Among 11 bismuth-doped crystals, the target is a change in volume per atom of 1.68 % to within 0.10 %. Calculations use PBEsol in VASP and treat one candidate at a time.

The candidates and their distances to the site's neighbours, as obtained in earlier calculations, are as follows.

```
candidate	crystal structure	defect	mean distance to neighbours (Å)
Ba2Sn	Pnma	Bi-doped, cell of 24 atoms	3.7172
Te	P3_221	Bi-doped, cell of 27 atoms	3.0160
Mg3TeC	Pm-3m	Bi-doped, cell of 40 atoms	3.1302
MgSc2Se4	I4_1/amd	Bi-doped, cell of 28 atoms	2.7530
Cd2HgTe2S	P3m1	Bi-doped, cell of 24 atoms	2.8128
SnSb	rock salt	Bi-doped, cell of 32 atoms	3.1016
SiGeO4	C222_1	Bi-doped, cell of 24 atoms	2.1065
ZnCdSe2	P3m1	Bi-doped, cell of 32 atoms	2.7438
OsSe2	Pa-3	Bi-doped, cell of 24 atoms	2.6235
Si4Ge	Imm2	Bi-doped, cell of 30 atoms	2.6595
Mg2Sn	antifluorite	Bi-doped, cell of 24 atoms	3.0299
```

Earlier results show a trend for bismuth-doped crystals. Those whose distance to the site's neighbours is larger mostly have a smaller change in volume per atom, and this guides the selection. The first candidate is Bi-doped Ba2Sn, with a change in volume per atom of −0.97 %. Too low. Next is Bi-doped Mg3TeC, whose distance to the site's neighbours is smaller at 3.1302 Å. Result: 0.19 %. To bring the value up, Bi-doped Cd2HgTe2S is chosen for its smaller distance to the site's neighbours of 2.8128 Å. It yields −0.09 %. The result for Bi-doped Cd2HgTe2S departs from the expected trend, which shows that the distance to the site's neighbours is only a rough guide. The search proceeds. Since the value is below the target, the next candidate has a smaller distance to the site's neighbours: Bi-doped Si4Ge at 2.6595 Å, giving 1.89 %. Too high. Next is Bi-doped ZnCdSe2, whose distance to the site's neighbours is larger at 2.7438 Å. Result: 1.62 %. This crystal meets the target of 1.68 %, and the search stops here.